Sc3GaO6 (R-3): finding the pressure that gives the wanted minimum direct gap

At which pressure does the minimum direct gap of Sc3GaO6 (R-3) come to 4.45 eV, within 0.01 eV? We run WC calculations in ABINIT to find out. Before these calculations, PBE relaxes all crystal structures. At present the workflow accepts just the settings 0, 3, 6 and 12 GPa.

We begin with a run at 0 GPa, which gives 4.32 eV.
At the outermost setting the first run gives a value that is too low. The remaining candidates all lie on one side, and the next run, with 3 GPa, gives 4.38 eV.
A linear estimate from the last two runs puts the target near 6.5 GPa. We run the nearest available setting, 6 GPa, and get 4.41 eV.
By a linear estimate, the target lies at about 10.0 GPa. The run at 12 GPa, the nearest available setting, gives 4.45 eV.
The value is close enough to 4.45 eV, so no further runs follow.